The aim is a strain normal to the plane of 0.90 % (tolerance 0.20 %) for Mg2CdO3 (Immm), to be reached by adjusting the biaxial strain in the (001) plane. All runs are carried out with VASP at the PBEsol level. Only the settings -3, -1.5, +1.5 and +3 % can be used for runs.

A first calculation is made at +3 %, with the result -1.74 %. So far the value is too low. It is known that a crystal that is stretched in a plane usually gets thinner across it, and the search is therefore moved to +1.5 %, where -0.92 % results.

From a straight line through the two latest points, the target is expected at about -1.8 %. A run at -1.5 %, the nearest possible setting, gives 1.03 %. With this result inside the tolerance, the search is complete after three runs.